**Search over biaxial strain in the (001) plane for a target volume per atom of Hf4CuAu (C2/m)**

Calculations with MACE-MPA-0 in MACE 0.3.16 were used to find the biaxial strain in the (001) plane giving Hf4CuAu (C2/m) a volume per atom of 19.38 Å³, within 0.03 Å³. The set of settings was fixed in advance at -3, -2, -1 and 0 %, so runs could be made at these values only.

The first run, at 0 %, gave 19.63 Å³.

With the value so far too high, the search moved to the side indicated by the physics, because stretching a crystal usually gives it more volume. The run at −1 % gave 19.40 Å³.

With this the target was reached within the tolerance. The search took two runs in total.